Here is how I searched 14 crystals that contain hafnium for a minimum direct gap of 1.875 eV, within 0.200 eV. The runs used r2SCAN+D3(BJ) in the unnamed plane-wave code, one candidate at a time.

These are the volumes per atom from earlier calculations, one per candidate.

| candidate | structure | volume per atom (Å³) |
|---|---|---|
| HfSe2 | CdI2 type | 25.2 |
| ZrHf2TiS8 | P2/m | 21.7 |
| Hf3SnO8 | Immm | 12.4 |
| KLaHf2O6 | I-42m | 13.5 |
| HfZnO3 | R-3 | 11.4 |
| HfPtSe3S | P3m1 | 22.9 |
| HfGeO4 | P6_3mc | 25.1 |
| Hf2SeS3 | Cm | 23.1 |
| KHf2BiO6 | C2/m | 17.9 |
| HfCdO3 | R-3 | 13.0 |
| MgHfO3 | R-3 | 11.4 |
| HfWO5 | I4mm | 19.1 |
| HfTiSe2S2 | P2/m | 22.2 |
| Zr3HfO8 | Pm-3m | 10.9 |

Earlier results for crystals that contain hafnium show that those with a larger volume per atom mostly have a smaller minimum direct gap. I used that to pick the next candidate.

HfGeO4 came first, with a result of 5.199 eV.

That is too high, so I picked a crystal with a larger volume per atom: HfSe2, at 25.2 Å³. It gave 1.778 eV.

This one fits, so I stopped here.